The task is to bring the mean nearest-neighbour distance of Mg3TeSeS (P3m1) to 2.549 Å, within 0.002 Å, by changing the pressure. Each run is a PBE calculation in VASP. Only a fixed set of settings can be used. These are 0, 0.5, 1 and 2 GPa.

The first setting is 0.5 GPa. It gives 2.558 Å. From physics we know that pressure usually brings the atoms closer together. The current value is too high, so we move to 1 GPa. The result is 2.550 Å. The value matches 2.549 Å within the tolerance, and no further run is needed.